The question here is which of 13 films with (110) faces has an ionisation energy of 7.4 eV, within 0.1 eV. The ionisation energy was calculated with PBEsol in the unnamed code, for one candidate at a time.

Below, the candidates are listed together with their mean nearest-neighbour distance from earlier calculations.

| candidate | crystal structure | film | mean nearest-neighbour distance (Å) |
|---|---|---|---|
| LaNbO4(110) | C2/c | 9.8 Å | 1.9600 |
| ScN(110) | zinc blende | 10.3 Å | 2.0464 |
| BeTe(110) | zinc blende | 5.9 Å | 2.3782 |
| SnSiO4(110) | C222_1 | 10.2 Å | 1.6949 |
| MgHgTe2(110) | I-42d | 9.1 Å | 2.7534 |
| TiPdSi(110) | half-Heusler | 8.2 Å | 2.4494 |
| Cd2SeS(110) | I-42d | 6.3 Å | 2.4982 |
| In2Ge2O7(110) | C2/m | 15.7 Å | 1.8268 |
| YSc4InN6(110) | – | 9 Å, In at the surface | 2.2145 |
| Cs2SiF6(110) | Fm-3m | 6.3 Å | 1.9896 |
| ZnO(110) | P4_2/mnm | 9.8 Å | 1.8977 |
| TiO2(110) | Pbcn | 3.5 Å | 1.7868 |
| Mg5Zn5Te6Se4(110) | – | 11 Å, Se at the surface | 2.5403 |

The choice is guided by earlier results for films with (110) faces: those with a larger mean nearest-neighbour distance mostly have a lower ionisation energy.

For the first candidate, Cd2SeS(110), the calculation yields an ionisation energy of 5.7 eV. The result falls short of the target, which points to a crystal with a smaller mean nearest-neighbour distance. For ScN(110), with 2.0464 Å, the value is 3.6 eV. The rule of thumb fails for ScN(110), whose result lies further from the target. The mean nearest-neighbour distance alone does not determine the outcome, so we proceed with further candidates. Since the result is too low, we moved to a smaller mean nearest-neighbour distance and calculated SnSiO4(110) (1.6949 Å), obtaining 8.4 eV. Fitting a straight line to the last two results gives a mean nearest-neighbour distance of about 1.7681 Å for the target. The next candidate is TiO2(110) (1.7868 Å), the nearest one remaining, which gives 7.7 eV. A straight line through the last two results puts the target at a mean nearest-neighbour distance of about 1.8262 Å. Of the candidates left, In2Ge2O7(110) comes nearest (1.8268 Å), and it gives 7.4 eV. With this result, the crystal is identified after five runs.